Among 14 crystals of space group P-42_1m, a crystal with a maximum zone-centre phonon frequency without LO shift of 878.63 cm⁻¹, within 10.00 cm⁻¹, was sought. Candidates were calculated one after another with SevenNet-0 in SevenNet.

The following table gives the mean nearest-neighbour distance of the candidates, as found in earlier calculations.

<table>
<tr><th>candidate</th><th>mean nearest-neighbour distance (Å)</th></tr>
<tr><td>MgSb2O6</td><td>1.962</td></tr>
<tr><td>Y2Si3P4O3</td><td>2.012</td></tr>
<tr><td>VGaO4</td><td>1.843</td></tr>
<tr><td>TiRuO4</td><td>1.949</td></tr>
<tr><td>Y2Si3As4O3</td><td>2.070</td></tr>
<tr><td>TiVO4</td><td>1.895</td></tr>
<tr><td>Li2AgF6</td><td>1.956</td></tr>
<tr><td>HfGeO4</td><td>1.949</td></tr>
<tr><td>MgAs2O6</td><td>1.807</td></tr>
<tr><td>VAlO4</td><td>1.834</td></tr>
<tr><td>Sr2MgPb2O7</td><td>2.113</td></tr>
<tr><td>MgTa2O6</td><td>1.939</td></tr>
<tr><td>Sr2MgSn2O7</td><td>2.064</td></tr>
<tr><td>PtIrO4</td><td>1.990</td></tr>
</table>

For crystals of space group P-42_1m, earlier results showed that the maximum zone-centre phonon frequency without LO shift was mostly lower where the mean nearest-neighbour distance was larger. The search made use of this.

The first candidate was VAlO4, with a maximum zone-centre phonon frequency without LO shift of 894.65 cm⁻¹.

The value lay above the target. VGaO4, with a larger mean nearest-neighbour distance of 1.843 Å, was calculated next and gave 875.79 cm⁻¹.

VGaO4 gave 875.79 cm⁻¹, which met the target of 878.63 cm⁻¹, and the search ended after two runs.